Among 13 crystals of space group Immm, which one has a maximum atomic spin moment of 4.64 μB to within 0.20 μB? I find out by calculating candidates one by one with PBE+U, in VASP.

From earlier calculations, the candidates have the volumes per atom shown here.

| candidate | volume per atom (Å³) |
|---|---|
| Mn6SnO8 | 15.4 |
| GdPtSi2 | 18.4 |
| Ba2GdInTl10 | 32.4 |
| Mn2ZnO3 | 11.0 |
| Gd3Ga5Pt2Ge4 | 19.5 |
| Cs6Gd4TlHg12 | 36.2 |
| Ba2GdZnHg10 | 27.9 |
| MgCo2O3 | 9.5 |
| Gd3Zn8Rh3 | 18.2 |
| Eu3Zn4Si4 | 21.1 |
| SrMn3Fe4O12 | 10.7 |
| Gd6GaRu2 | 26.2 |
| LaCr4Cu3O12 | 10.3 |

For crystals of space group Immm, earlier results show that a larger maximum atomic spin moment mostly comes with a larger volume per atom. This guides my choice among the candidates.

A first calculation, for Eu3Zn4Si4, gives a maximum atomic spin moment of 6.73 μB.

Too high. I therefore pick LaCr4Cu3O12, whose volume per atom is smaller at 10.3 Å³, and obtain 2.83 μB.

A straight line through the last two results puts the target at a volume per atom of about 15.3 Å³. Of the candidates left, Mn6SnO8 comes nearest with 15.4 Å³, and it gives 4.53 μB.

This is the crystal I was looking for.